For HgTe (zinc blende), the uniaxial strain along z was sought at which the volume per atom equals 34.4 Å³, within 0.1 Å³. The answer was obtained from r2SCAN calculations in the unnamed plane-wave code. Calculations are restricted to the settings -3, -2.5, -2, -1 and 0 %, and no others can be run.

A value of 35.5 Å³ was obtained from the first run, at 0 %. So far the value is too high. The next setting, -2 %, was picked on the side indicated by the fact that stretching a crystal usually gives it more volume, and it gave 34.8 Å³. A straight line through the last two results gives about -3.14 % for the target. The nearest available setting is -3 %, which gave 34.4 Å³. With this result the target of 34.4 Å³ is reached within the tolerance, and the search was ended after three runs.